**Adjusting the biaxial strain in the (100) plane to set the mean nearest-neighbour distance of AlGaInP3 (Cm)**

Calculations at the PET-OMat-S level in UPET were used to locate the biaxial strain in the (100) plane at which AlGaInP3 (Cm) attains a mean nearest-neighbour distance of 2.4115 Å, to within 0.0010 Å. Runs can be carried out only at -0.75, 0, +0.75 and +1.5 %, with no intermediate settings.

The search starts at 0 % with a result of 2.4088 Å. It is known that stretching a crystal usually moves its atoms apart. As the value reached so far is too low, the search moves to the side this points to, where +0.75 % gives 2.4140 Å. Neither 0 % nor +0.75 %, which are adjacent among the available settings, brings the result within the tolerance, even though the target of 2.4115 Å lies between their results. The closest is +0.75 %, with 2.4140 Å. On a straight line between the two results, the target would be reached at about +0.39 %.